This brief records a search among 14 crystals of space group P4/mmm that contain tungsten for a density of 6.1 g/cm³ (tolerance 0.4 g/cm³). Each candidate is calculated in turn with VASP 6.6.1 at the PBEsol level.

Known values of mean atomic mass for the candidates are listed in the following table.

```
candidate	mean atomic mass (u)
NbWC2	75.19
TiNi2W	87.27
HfW	181.17
Ti2Al12WMo	43.71
BaHf2W2S6	95.85
RhW	143.38
TiRu6W	104.77
SrHf2W2S6	91.33
TiWCN	64.43
WSO2	61.97
WMoSi2Ge2	80.20
NbAl6W	54.83
CaHf2W2S6	87.01
TiWGe4	87.04
```

Previous calculations on crystals of space group P4/mmm that contain tungsten show that a higher density is mostly found together with a higher mean atomic mass. The next candidate is chosen with this in mind. TiNi2W is calculated first. Its density is 11.3 g/cm³. The result is too high, so a crystal with a lower mean atomic mass is taken next: Ti2Al12WMo, with a mean atomic mass of 43.71 u. It gives 4.8 g/cm³. Drawing a straight line through the last two points gives a mean atomic mass of approximately 52.42 u. Among the candidates not yet calculated, NbAl6W (54.83 u) is nearest, and it gives 6.0 g/cm³. This is the crystal that was sought, and the search ends here.